## Matching a wanted effective electron mass within crystals that contain titanium

Candidates: 10 crystals that contain titanium. Target effective electron mass: 2.38 mₑ, within 0.07 mₑ. Method: LDA in GPAW 26.7.0, one candidate at a time. The geometries are PBEsol-relaxed. Earlier calculations give the minimum direct gap of each candidate:

| candidate | minimum direct gap (eV) |
|---|---|
| TiSnPb2S6 (Amm2) | 1.192 |
| BaTiAl2O6 (P4/mmm) | 0.897 |
| CdTiO3 (R-3) | 3.013 |
| Ti4PdPt3Sn4 (P-43m) | 0.746 |
| Ti4PdPt3Ge4 (P-43m) | 0.849 |
| TiGeO4 (C2) | 4.157 |
| BaCaTi2O6 (P4/mmm) | 2.044 |
| TiWO5 (Pmc2_1) | 0.707 |
| Li2TiGeO5 (P4/nmm) | 3.799 |
| Ba2ZrTiO6 (P4mm) | 2.405 |

The choice is guided by earlier results for crystals that contain titanium. There, a larger minimum direct gap usually means a larger effective electron mass. Candidate one is Ba2ZrTiO6. Result: 0.64 mₑ. The result is too low. Next is TiGeO4, with a larger minimum direct gap (4.157 eV). It gives 3.30 mₑ. A straight line through the last two results points to a minimum direct gap of roughly 3.551 eV. Among those left, Li2TiGeO5 is nearest with 3.799 eV. Its result is 2.36 mₑ. This is the crystal sought. The search ends after three runs.